Using rev-vdW-DF2 in VASP, runs on GeSe (Pnma) are made at several values of strain along [001] under uniaxial stress until the volume per atom comes to 23.27 Å³, within 0.02 Å³. It should be recorded that runs were possible at -4.5, -3, -1.5 and 0 % and at no other settings.

Starting at 0 %, the calculation yielded 23.58 Å³. The present result is too high, and because stretching a crystal usually gives it more volume, the appropriate side of the range is clear. The next run, at -3 %, returned 23.33 Å³. The direction was correct but the step too small. Continuing to -4.5 % gave 23.27 Å³. This result falls within the accepted tolerance around the target of 23.27 Å³. No further setting was tested.